At what strain along [100] under uniaxial stress does CsPbBrCl2 (P4/mmm) reach a minimum direct gap of 1.436 eV, within 0.010 eV? To find out, I run calculations with PBEsol in VASP. For reference, the settings that can be run are -3, -2, -1 and 0 %. Values in between cannot be computed directly.

Starting at 0 %, the calculation gives 1.525 eV. The value from the first run, taken at an end of the range, was too high. The settings left to try all lie on the same side of it. Of these, −1 % is next, with a result of 1.466 eV. The direction was right, the step too short. At −2 % the value is 1.402 eV. The available settings do not allow a result within the tolerance of the target. The two neighbours −2 % and −1 % bracket the target of 1.436 eV, but both miss it. The better of them is −1 %, with 1.466 eV. Drawing a straight line between their results, the target is reached at about −1.5 %.